We ask at which biaxial strain in the (001) plane the density of TaNbAl12Mo2 (Pmmm) reaches 5.1 g/cm³, within 0.1 g/cm³, and answer with PBEsol calculations in VASP. Runs are available at -3, -1.5, 0, +1.5 and +3 % and at no other setting.

At 0 %, the first calculation yields 5.4 g/cm³. With the value too high, the study turns to the side that the physics favours, because stretching a crystal usually lowers its density. It runs +1.5 % and obtains 5.3 g/cm³. A straight line through the last two runs reaches the target at about +4.5 %. The nearest available setting, +3 %, gives 5.1 g/cm³. The value is close enough to the target, so the search concludes after three runs.

The table below lists every run described above, in the order we carry them out.

| strain (%) | density (g/cm³) |
|---|---|
| 0 | 5.4 |
| 1.5 | 5.3 |
| 3 | 5.1 |